### Search among crystals of space group Cm that contain tin for a given effective hole mass

Which of 9 crystals of space group Cm that contain tin has an effective hole mass within 0.03 mₑ of 0.18 mₑ? Candidates are calculated one by one with GFN1-xTB in tblite. For each candidate, the band gap from earlier calculations is given below.

| candidate | band gap (eV) |
|---|---|
| Si7Ge8Sn | 0.307 |
| Si7SnC8 | 2.220 |
| Si4GeSnC6 | 1.729 |
| SiGe4SnC6 | 2.271 |
| Si11Sn | 0.383 |
| Si9Sn | 0.385 |
| Si6GeSnC8 | 1.824 |
| Si2Ge3SnC6 | 2.097 |
| Ge5SnC6 | 2.593 |

Earlier results for crystals of space group Cm that contain tin show that those with a larger band gap mostly have a larger effective hole mass. This guides the choice of the next candidate. The first calculation, for Si4GeSnC6, yields an effective hole mass of 0.89 mₑ. Since the value is above the target, a crystal with a smaller band gap is chosen next. This is Si11Sn (0.383 eV), which gives 0.26 mₑ. To bring the value down, Si7Ge8Sn is calculated next, with a smaller band gap of 0.307 eV. It yields 0.18 mₑ. This crystal meets the target, which ends the search.